A band gap of 1.69 eV, to within 0.20 eV, is sought among 11 crystals of four elements. One candidate at a time is calculated with HSE06@PBE in GPAW. The geometries used here had been relaxed with PBE. For each candidate, the mean atomic mass is available in advance, as shown below.

| candidate | structure | mean atomic mass (u) |
|---|---|---|
| Mg2ZnCdO4 | Pm | 36.30 |
| Zn2Pb4Te5Se | Pm | 139.71 |
| Zn3HgSe2S2 | Cm | 77.35 |
| Al2Ga2AsP3 | Fmm2 | 45.16 |
| In2SiGeO7 | Pm | 40.21 |
| KLaHf2O6 | Amm2 | 63.10 |
| SiGe2PbO8 | P3 | 42.38 |
| Tl2GeI3Cl3 | R3m | 107.60 |
| Ca2SeSO6 | Pmn2_1 | 28.72 |
| Al3GaIn4N8 | Cm | 45.13 |
| Mg4TeSeS2 | P3m1 | 45.99 |

In earlier results for crystals of four elements, the mean atomic mass and the band gap mostly change in opposite directions: a higher mean atomic mass is accompanied by a smaller band gap. The choice of candidates follows this trend.

1. The first crystal calculated is SiGe2PbO8, with a band gap of 3.37 eV.
2. The value exceeds the target. Next, Zn3HgSe2S2 is chosen for its higher mean atomic mass (77.35 u), and 1.67 eV is obtained.

This crystal is accordingly taken as the one that was looked for, and no further crystals are examined.